The goal is the share of P replaced by As that brings the band gap of GaAlP2 (P-4m2) to 1.448 eV, within 0.040 eV. We calculate with PBE in VASP 6.6.1. For this question, the data set offers runs at 0, 25, 50, 75 and 100 % and nowhere else.

The first run, at 50 %, gives 1.313 eV. Since the value is too low and one run gives no direction, the next run goes to 0 %. It returns 1.630 eV. Drawing a straight line through the last two results, we expect the target at about 29 %. The run at 25 %, the nearest option, yields 1.472 eV. That matches the target of 1.448 eV within the tolerance, and the search ends after three runs.